### MoAsP (Cmc2_1): finding the right thickness of a film with (010) faces for a target density of states near the Fermi level

We want the density of states near the Fermi level of MoAsP (Cmc2_1) at 0.770 states/eV per atom, within 0.020 states/eV per atom, and need the thickness of a film with (010) faces that gets us there. Method: LDA, program: VASP. The crystal structures were relaxed beforehand with r2SCAN. The available settings are limited to 5.7, 11.5, 17.2 and 22.9 Å, and the answer must be sought among these.

At 17.2 Å the first run comes out at 0.310 states/eV per atom. Below target. A second run at 5.7 Å should show the direction. It gives 0.771 states/eV per atom. That matches 0.770 states/eV per atom within the tolerance. Search finished.